The search covers 10 crystals of space group I-4 and seeks a minimum direct gap of 4.105 eV, within 0.100 eV. The minimum direct gap of each candidate is calculated separately with PBE in Quantum ESPRESSO.

The table below lists the volume per atom of every candidate, taken from earlier calculations.

```
candidate  volume per atom (Å³)
AlGaCu2S4                  18.9
NaInW2O8                   12.5
AlNO4                      11.4
NaLaW2O8                   14.4
GaInHgTe4                  35.8
TiSnSe4                    31.9
SnO2                       24.1
ZrSi4GeN8                  11.0
AlAsO4                     17.0
ZrSi5N8                    10.7
```

Among crystals of space group I-4, a larger volume per atom mostly goes with a smaller value of minimum direct gap, according to earlier results. The search makes use of this.

Starting with SnO2, the minimum direct gap is found to be 2.187 eV.

To raise the value, the next candidate is NaLaW2O8, with a smaller volume per atom of 14.4 Å³. Its result is 4.147 eV.

This is the crystal that was looked for, and the search ends.